The question here is which of 10 crystals that contain palladium has a density of states near the Fermi level of 0.40 states/eV per atom, within 0.02 states/eV per atom. We calculate the density of states near the Fermi level one candidate at a time, with optB88-vdW in CP2K 2026.2.

From earlier calculations, the mean nearest-neighbour distance of every candidate is already known:

| candidate | structure | mean nearest-neighbour distance (Å) |
|---|---|---|
| HgPdSi2 | Cmcm | 2.5854 |
| Al3Pd2 | P-3m1 | 2.5469 |
| AuPdSi2 | Cmcm | 2.5429 |
| CaCdPd2 | Heusler | 2.9311 |
| PdTe | rock salt | 2.8344 |
| PdGe | NiAs type | 2.6111 |
| Hf2Pd | I4/mmm | 2.8869 |
| SrPd2P2 | I4/mmm | 2.5569 |
| PdPtSi2 | P2_1/m | 2.4508 |
| TiPd | Pmma | 2.7362 |

For crystals that contain palladium, earlier calculations suggest that mean nearest-neighbour distance and density of states near the Fermi level tend to rise together. The choice of the next candidate follows this trend.

The first candidate is PdGe, and its density of states near the Fermi level comes out at 0.43 states/eV per atom. We need to come down, so we try HgPdSi2, whose mean nearest-neighbour distance of 2.5854 Å is smaller. The calculation gives 0.44 states/eV per atom. For HgPdSi2, the value went the wrong way despite the rule of thumb. The mean nearest-neighbour distance does not tell the whole story. We need to come down, so we try SrPd2P2, whose mean nearest-neighbour distance of 2.5569 Å is smaller. The calculation gives 0.39 states/eV per atom. So SrPd2P2 is the crystal we were looking for, with a value of 0.39 states/eV per atom, found in three runs.